The aim is to find, among 10 crystals that contain sulfur, a crystal whose density equals 5.9 g/cm³ to within 0.1 g/cm³. Candidates are evaluated successively by PET-OMat-S+D3(BJ) calculations with UPET 0.3.1.

For every candidate, the mean atomic mass is available beforehand and is summarized in the table.

| candidate | structure | mean atomic mass (u) |
|---|---|---|
| NaBiS2 | R-3m | 74.02 |
| Sb2TeSeS | C2/m | 96.43 |
| NbBiSe2S2 | Pm | 87.32 |
| Zn2Al2S5 | P-3m1 | 38.34 |
| HfSn3S8 | C2/m | 65.92 |
| Zn5TeSeS3 | Imm2 | 62.97 |
| CdHgSeS | R3m | 106.01 |
| Cd2TeS | P3m1 | 96.12 |
| SiS2 | Pa-3 | 30.74 |
| Zn2CdS3 | Cmc2_1 | 56.56 |

For crystals that contain sulfur, prior data suggest that the mean atomic mass and the density rise together: a higher mean atomic mass mostly coincides with a higher density. This relation is used to guide the search.

For the first candidate, NaBiS2, the calculation yields 5.3 g/cm³. This result is too low, so a crystal with a higher mean atomic mass is chosen next: NbBiSe2S2, with a mean atomic mass of 87.32 u. It gives 5.9 g/cm³. Accordingly, this is the crystal in question, and the search ends here.